**WPCl (single layer): mean nearest-neighbour distance against biaxial strain in its plane**

The task is to determine the biaxial strain in its plane that brings the mean nearest-neighbour distance of WPCl (single layer) to 2.4660 Å, allowing a deviation of 0.0020 Å. Each run is a PBEsol calculation in GPAW. Consider only 0, +1, +2 and +4 %, since runs at any other setting are not possible here.

A first calculation at 0 % gives 2.4538 Å. With the value too low, the next setting is chosen on the side indicated by the fact that stretching a crystal usually moves its atoms apart. This is +2 %, and the result is 2.4608 Å.

The line through the two most recent results meets the target at roughly +3.5 %. Rounded to an available setting, this is +4 %, giving 2.4689 Å. The settings +2 % and +4 % are neighbours, and the target 2.4660 Å lies between their results, but neither result is within the tolerance. The closer of the two is +4 %, with 2.4689 Å. Linear interpolation between the two results reaches the target at about +3.3 %.

The following table lists each run in turn, from first to last.

| strain (%) | mean nearest-neighbour distance (Å) |
|---|---|
| 0 | 2.4538 |
| 2 | 2.4608 |
| 4 | 2.4689 |